**Which of the crystals that contain indium has the wanted band gap**

Candidates: 15 crystals that contain indium. Wanted: a band gap of 2.443 eV, tolerance 0.200 eV. The band gap is computed candidate by candidate with HSE06 in VASP 6.6.1. Structures come from an earlier relaxation with r2SCAN.

The mean atomic mass is already known for every candidate:

```
candidate         structure  mean atomic mass (u)
ScInCu2O4              C2/m                    44
TaInO4                 P2/c                    60
Al3InAs4              I-42m                    62
InNi              CsCl type                    87
Al2In4SbAs3P2            P1                    77
AlInAs2                 R3m                    73
TaInSn2O6             Fm-3m                    63
In2SbAs                P3m1                   107
GaInAsP                  Pm                    73
AlIn5As2P4             P3m1                    73
In2BAsP2              I-4m2                    63
Cs2InAgF6             Fm-3m                    60
TiInAu         half-Heusler                   120
Al7InAs8              P-3m1                    56
GaInSe2                I222                    86
```

Among crystals that contain indium, a higher mean atomic mass mostly goes with a smaller band gap. This is known from earlier results. The search uses it to pick candidates.

1. The first candidate is GaInAsP. Its band gap comes out as 1.104 eV.
2. Too low. So the next pick has a lower mean atomic mass. Al7InAs8, with 56 u, gives 0.000 eV.
3. Unexpected: Al7InAs8 ends up further from the target. The mean atomic mass is not the whole story. The search continues. As the result is below the target, the next candidate should have a lower mean atomic mass. ScInCu2O4, at 44 u, comes out at 2.548 eV.

This is the crystal that was looked for. The search ends here.